Goal: find the biaxial strain in the (001) plane that brings the volume per atom of Cu3PS4 (Pm) to 16.793 Å³ within 0.030 Å³, using LDA calculations in CP2K. My runs are limited to -1.6, -0.8, 0, +0.8 and +1.6 %.

My first setting was 0 %, which gives 16.629 Å³. It is known that stretching a crystal usually gives it more volume. The value I have is too low, so I stepped to +1.6 % on the appropriate side and obtained 16.921 Å³. From the last two runs, a linear estimate points to about +0.90 %, so I chose +0.8 % as the nearest available setting. It gives 16.773 Å³. This is close enough to the target of 16.793 Å³, and the search ends after three runs.